Using LAK in VASP, I vary the biaxial strain in the (001) plane until the band gap of HfTiAl4O10 (Amm2) is 3.783 eV to within 0.003 eV. Geometries: relaxed earlier with r2SCAN, then kept fixed for these calculations. I can only run the calculations at -2.4, -1.2, 0, +1.2 and +2.4 %.

First setting tried: +1.2 %. Result: 3.721 eV. That is too low, and one run does not tell me which way to go, so I made a second run at 0 %. It gives 3.761 eV.

The linear estimate from the last two runs is about −0.7 %. I used −1.2 %, the closest setting, and got 3.781 eV. This is within tolerance, so the search ends after three runs.

The table below collects the runs from this entry in the order I ran them.

```
strain (%)  band gap (eV)
1.2                 3.721
0                   3.761
−1.2                3.781
```